Target: a surface energy of 0.42 J/m², give or take 0.04 J/m². Candidates: 11 films with (010) faces. Method: optB88-vdW in CP2K, one crystal per run.

For every candidate, the mean nearest-neighbour distance is available from earlier calculations. They are listed below.

| candidate | crystal structure | film | mean nearest-neighbour distance (Å) |
|---|---|---|---|
| Nb2AsP(010) | Imm2 | 5.1 Å | 2.54 |
| PtI2(010) | P2_1/c | 12.8 Å | 2.65 |
| TiGe2(010) | Fddd | 10.7 Å | 2.64 |
| LaCO(010) | C2/m | 5.9 Å | 1.96 |
| ZrTiO4(010) | P2_12_12 | 12.8 Å | 1.92 |
| CsI3(010) | Pnma | 10.2 Å | 3.21 |
| TiWO4(010) | Cmmm | 10.3 Å | 1.94 |
| Sc2GeTe2Se2(010) | Imm2 | 8.7 Å | 2.69 |
| Al4SbAs2P(010) | Cm | 4.1 Å | 2.40 |
| Li2O(010) | Pnma | 6.2 Å | 1.88 |
| SnS(010) | Pnma | 8.0 Å | 2.58 |

Earlier results for films with (010) faces show that those with a larger mean nearest-neighbour distance mostly have a lower surface energy. That guides the choice here. First candidate: TiGe2(010). Its surface energy comes out at 1.27 J/m². Above target. Next is CsI3(010), with a larger mean nearest-neighbour distance of 3.21 Å. Result: 0.17 J/m². Since that is too low, we pick a crystal with a smaller mean nearest-neighbour distance, namely Sc2GeTe2Se2(010) at 2.69 Å. It gives 0.41 J/m². This is the crystal that was sought, with a value matching 0.42 J/m².